Matching a target degree of spin polarisation near the Fermi level within a set of crystals that contain vanadium

We sought, among 9 crystals that contain vanadium, one with a degree of spin polarisation near the Fermi level of 49.01 %, within 2.00 %. The degree of spin polarisation near the Fermi level was calculated for one candidate at a time, using WC in SIESTA. For the geometries, we relied on an earlier relaxation with r2SCAN.

For every candidate, the mean atomic mass is available beforehand, as listed below.

```
candidate,mean atomic mass (u)
VCdO3 (I4/mcm),42
V3Pd3Pt2Ge2 (P3m1),101
RbV2SbO6 (I-42m),41
V2Zn5In (C222),68
VO2 (rutile),28
V2Zn5Pt (C222),78
V2Zn5Al (C222),57
TiVO3 (cubic perovskite),29
NbVO4 (Cmmm),35
```

The choice of the next candidate was based on earlier results for crystals that contain vanadium, in which a higher mean atomic mass mostly accompanies a lower degree of spin polarisation near the Fermi level.

Starting with RbV2SbO6, we obtain a degree of spin polarisation near the Fermi level of 81.33 %. With the value above the target, we turned to V2Zn5Pt, whose mean atomic mass is higher at 78 u, giving 50.15 %. Since its value matches the target of 49.01 % within the tolerance, this crystal is the one that was looked for.